## Screening crystals that contain aluminium by minimum direct gap

Using VASP with evGW0@r2SCAN, candidates from 12 crystals that contain aluminium are calculated one by one until the minimum direct gap matches 7.84 eV within 0.30 eV. The crystal structures were relaxed beforehand with r2SCAN, a different method from the one used for these values.

Below, the known mean atomic mass of each candidate is listed:

| candidate | mean atomic mass (u) |
|---|---|
| AlGa2Sb3 (I-4m2) | 88.62 |
| AlGaAg2S4 (I-42m) | 55.09 |
| Al2O3 (Cmcm) | 20.39 |
| AlCuSe2 (I-42d) | 62.12 |
| AlGa4In3N8 (Pm) | 47.65 |
| LaYAl2O6 (P-3m1) | 37.78 |
| LiAlO2 (I4_1/amd) | 16.48 |
| Al2O3 (R-3c) | 20.39 |
| Al2O3 (Cmc2_1) | 20.39 |
| BaHfAl2O6 (P4/mmm) | 46.58 |
| Al2TeSe4 (I4/m) | 71.06 |
| BaTiAl2O6 (P4/mmm) | 33.52 |

To pick the next candidate, we use a trend seen in earlier results for crystals that contain aluminium: a higher mean atomic mass mostly comes with a smaller minimum direct gap. First, AlCuSe2 is calculated, giving 2.04 eV. Since the result is too low, we pick a crystal with a lower mean atomic mass, namely Al2O3 (Cmcm) (20.39 u), and get 7.74 eV. Here the search ends, since this is the crystal we wanted.